**Finding a crystal with a target maximum zone-centre phonon frequency without LO shift among crystals of space group P4mm**

Here the search runs over crystals, not settings: 11 crystals of space group P4mm, each calculated in turn with PET-OMAD-S in UPET, until one has a maximum zone-centre phonon frequency without LO shift of 264 cm⁻¹ within 20 cm⁻¹.

We start from the volume per atom values of the candidates, which come from earlier calculations:

\begin{tabular}{lr}
\hline
candidate & volume per atom (Å³) \\
\hline
Hf2TiMoN4 & 10.62 \\
InCuSn & 20.39 \\
AlAg2Ru2As & 16.28 \\
KNaMg2As2 & 24.73 \\
Al7Cu3Ir2Ru2 & 13.07 \\
CrReO6 & 12.65 \\
Ti2Nb2CN3 & 10.11 \\
PbZrO3 & 14.39 \\
Cu4SbAs & 14.80 \\
Hf3SiCN3 & 11.28 \\
SrZn2AsP & 23.40 \\
\hline
\end{tabular}

We can use a trend from earlier results: in crystals of space group P4mm, a larger volume per atom usually comes with a lower maximum zone-centre phonon frequency without LO shift.

Starting with Al7Cu3Ir2Ru2, we get a maximum zone-centre phonon frequency without LO shift of 410 cm⁻¹.

Since the value is too high, the next candidate has a larger volume per atom: AlAg2Ru2As with 16.28 Å³, giving 338 cm⁻¹.

Fitting a straight line to the last two points suggests a volume per atom of about 19.58 Å³. The candidate closest to that is InCuSn (20.39 Å³): 124 cm⁻¹.

Here the search finds nothing. Going by the results and by the rule that guided the search, the volume per atom of the wanted crystal should lie between 16.28 Å³ and 20.39 Å³. No untried candidate has a volume per atom in that range. Of all results, the one for AlAg2Ru2As came closest, at 338 cm⁻¹.